For Ga2InSb2As (P3m1), the question is which biaxial strain in the (11-20) plane gives a volume per atom of 28.70 Å³ within 0.03 Å³. Each run is a PBEsol calculation in VASP. Calculations are available only at -0.5, 0, +0.5 and +1 %.

A first calculation at 0 % yields 28.60 Å³.

So far the value is too low. It is known that stretching a crystal usually gives it more volume. Accordingly +0.5 % is tried next and yields 28.77 Å³. Neither 0 % nor +0.5 %, two neighbouring settings, gives a result within the tolerance, although the target of 28.70 Å³ lies between them. Setting +0.5 % is closer, with 28.77 Å³. The target would be reached at about +0.29 % on a straight line between the two.